**A crystal with a chosen ionisation energy among films with (11-20) faces**

For 11 films with (11-20) faces I look for an ionisation energy of 5.444 eV, allowing 0.080 eV. The ionisation energy is calculated in CP2K with PBE, one candidate after another. Before these calculations I relaxed the crystal structures with a different method, PBEsol. From earlier calculations, the candidates have the band gaps shown here.

| candidate | crystal structure | film | band gap (eV) |
|---|---|---|---|
| ScInSe3(11-20) | P6_3/mmc | 4.3 Å | 1.5 |
| Al2BAs3(11-20) | P3m1 | 9.5 Å | 0.6 |
| Zn5Te3Se2(11-20) | R3m | 4.2 Å | 2.4 |
| Mg4SiGe(11-20) | R-3m | 9.0 Å | 0.5 |
| CdPbSeS(11-20) | R3m | 8.3 Å | 1.7 |
| ScAlO3(11-20) | R3c | 7.6 Å | 3.7 |
| ScAl2InN4(11-20) | P3m1 | 5.0 Å | 1.2 |
| Pb4SeS3(11-20) | R-3m | 4.2 Å | 1.7 |
| AlBP2(11-20) | R3m | 7.0 Å | 0.8 |
| LiGaO2(11-20) | R-3m | 5.8 Å | 2.6 |
| NbSiC2(11-20) | P6_3mc | 6.4 Å | 0.5 |

I choose candidates with the help of earlier results for films with (11-20) faces: in these, the band gap and the ionisation energy mostly rise together, so a larger band gap points to a higher ionisation energy.

For LiGaO2(11-20), the first candidate, the result is 6.049 eV. The value exceeds the target. Next comes CdPbSeS(11-20), with a smaller band gap of 1.7 eV, and it gives 5.276 eV. Too low. I therefore pick Zn5Te3Se2(11-20), whose band gap is larger at 2.4 eV, and obtain 5.441 eV. This is the crystal I was looking for.